### Which biaxial strain in the (010) plane brings InSe (C2/m) to the wanted density?

We look for the biaxial strain in the (010) plane at which the density of InSe (C2/m) reaches 6.15 g/cm³, within 0.01 g/cm³, and answer this with PBE+D3(BJ) calculations in VASP. We restrict the search to 0, +0.75, +1.5 and +2.25 %, since the setup allows runs at these settings only.

We start at 0 % and get 6.21 g/cm³. The last run leaves the value too high. It is known that stretching a crystal usually lowers its density. Accordingly, the next run takes +1.5 %, giving 6.09 g/cm³. A linear estimate from the last two runs puts the target near +0.75 %. We run the nearest available setting, +0.75 %, and get 6.15 g/cm³. This lies within the tolerance, and the search closes after three runs.